### Finding a target minimum direct gap among crystals with the wurtzite structure

The target is a minimum direct gap of 3.6 eV, with a tolerance of 0.3 eV, among 11 crystals with the wurtzite structure. Each candidate is calculated separately with G0W0@PBEsol in VASP 6.6.1. The crystal structures were relaxed with PBEsol beforehand, and these calculations use those geometries.

The mean atomic mass is already known for every candidate and is listed below.

| candidate | mean atomic mass (u) |
|---|---|
| MgTe | 75.95 |
| LiF | 12.97 |
| ZnTe | 96.49 |
| BP | 20.89 |
| GaN | 41.87 |
| AlN | 20.49 |
| BAs | 42.87 |
| ZnSe | 72.18 |
| SnC | 65.36 |
| BeO | 12.51 |
| LiI | 66.92 |

Earlier results for crystals with the wurtzite structure show that those with a higher mean atomic mass mostly have a smaller minimum direct gap. That guides the choice of the next candidate. The first candidate is GaN, with a minimum direct gap of 3.2 eV. Too low. The next candidate is BP, whose mean atomic mass is lower at 20.89 u, and it gives 3.6 eV. That is within the tolerance, so this crystal is the one being looked for.